For Si3N4 (P6_3/m), the biaxial strain in the (0001) plane giving a volume per atom of 10.90 Å³, within 0.03 Å³, was sought. The runs used PBEsol in VASP. Runs were available for 0, +1.2, +2.4 and +3.6 %, and only for these.

The first run, at 0 %, gave 10.48 Å³. +2.4 % was run next and gave 10.89 Å³. It lay on the side indicated by physics, since stretching a crystal usually gives it more volume and the value so far had been too low. This lay close enough to 10.90 Å³, and the search was ended after two runs.